The biaxial strain in the (010) plane that brings Ni3Mo (Pmmn) to a chosen in-plane stress

Which biaxial strain in the (010) plane puts the in-plane stress of Ni3Mo (Pmmn) at −10.724 GPa, allowing 1.000 GPa either way? Runs with PBEsol in VASP provide the answer. Runs were possible at a fixed set of values, namely -2.4, -1.2, +1.2 and +2.4 %.

We start at +2.4 %. The result is 10.712 GPa.

So far the value is too high. Physics tells us that more stretching needs more tensile stress. That points the search toward +1.2 %. The run there gives 5.555 GPa.

The last two runs define a straight line. It hits the target at roughly −2.6 %. At −2.4 %, the nearest setting, the value is −11.338 GPa.

That counts as a match for −10.724 GPa. The search stops after three runs.

All of the calculations described so far appear below. They are listed in the order they were run.

| strain (%) | in-plane stress (GPa) |
|---|---|
| 2.4 | 10.712 |
| 1.2 | 5.555 |
| −2.4 | −11.338 |